## Target minimum direct gap for Si3Ge3N8 (Pm): search over biaxial strain in the (001) plane

The search looks for the biaxial strain in the (001) plane that brings the minimum direct gap of Si3Ge3N8 (Pm) to 3.05 eV within 0.01 eV, using PBE calculations in GPAW. The available settings are -3, -2, -1 and 0 %. Runs at other settings are not possible.

The search starts at -2 % with a result of 3.18 eV. The result lies above the target, and a single run gives no direction. The run at -3 % gives 3.20 eV.

The last step went the wrong way, so the next run is at 0 %, on the other side. It gives 3.05 eV. The result lies within the tolerance of the target, and the search stops after three runs.